Which of 8 crystals of space group Pm that contain boron has a shear modulus of 65.15 GPa, within 3.00 GPa? The shear modulus is calculated for one candidate at a time with PET-OMat-S in UPET 0.3.1. For each candidate, the table lists the formation energy obtained in earlier calculations.

```
candidate	formation energy (eV/atom)
FePd3B4	-0.051
In3BP4	-0.042
Sc3B5P8	-0.401
CoNi2PdB4	-0.166
In3BSb4	0.158
In3BAs4	0.013
Mn3CoB4	-0.459
AlBSbAs	0.185
```

Earlier results for crystals of space group Pm that contain boron show that those with a higher formation energy mostly have a lower shear modulus. This guides the choice of the next candidate.

Candidate 1 is Mn3CoB4, giving 158.21 GPa.

The value is too high. We move to a higher formation energy and take In3BP4 (−0.042 eV/atom), which gives 21.37 GPa.

A straight line through the last two results puts the target at a formation energy of about −0.175 eV/atom. Of the remaining candidates, CoNi2PdB4 comes nearest (−0.166 eV/atom), and it gives 91.68 GPa.

From the last two points, a straight line suggests a formation energy of about −0.119 eV/atom. Among those left, FePd3B4 is closest at −0.051 eV/atom. Its result is 65.43 GPa.

That is within the tolerance, so this is the crystal the search was meant to find.